The task is to find the pressure at which Ge2Sn2Se3S (Pm) has a band gap of 0.501 eV, to within 0.020 eV. I use WC in ABINIT 10.8.3 for the runs. For the structures, I used the result of a relaxation with r2SCAN+rVV10 done before these runs. Calculations can be run at 0, 1.5, 3 and 4.5 GPa, but not at values in between or beyond these.

At 3 GPa, the first calculation yields 0.265 eV. This is too low. To learn which way to move, I run a second point at 1.5 GPa, which gives 0.362 eV.

From the last two runs, a linear estimate gives roughly -0.6 GPa. I use 0 GPa, as close as the settings allow, and get 0.499 eV. That is within the tolerance, so the search stops here.

For reference, here are all the runs from this workflow in the order in which they were carried out.

```
pressure (GPa)  band gap (eV)
3                       0.265
1.5                     0.362
0                       0.499
```